The search seeks, among 11 crystals that contain silicon, one with a volume per atom of 17.78 Å³ to within 0.60 Å³, calculating each candidate in turn with PET-MAD-S 1.6 in UPET.

The table lists the known mean atomic mass of every candidate.

| candidate | structure | mean atomic mass (u) |
|---|---|---|
| SiGe5Sb8 | Pm | 98 |
| MgZnSiSnN4 | I-4 | 37 |
| YNbSi2 | Pmn2_1 | 59 |
| SiPbC2 | I-42d | 65 |
| Si3SnSe8 | P-4 | 70 |
| VSi2 | P6_422 | 36 |
| SiO2 | P6_422 | 20 |
| Si3Ge2PbC2 | Pmm2 | 58 |
| Ni4Si3Ge | Pm | 49 |
| Pt6Si5 | P2_1/m | 119 |
| ZrTiNb2Si4 | Pmmm | 55 |

For crystals that contain silicon, earlier results indicate that the volume per atom mostly rises with the mean atomic mass: a higher mean atomic mass usually means a larger volume per atom. This informs the selection.

MgZnSiSnN4 is taken first and gives 11.97 Å³. Too low, so the search turns to a higher mean atomic mass, choosing YNbSi2 (59 u), which gives 18.05 Å³. This crystal is therefore the one sought, and the search ends.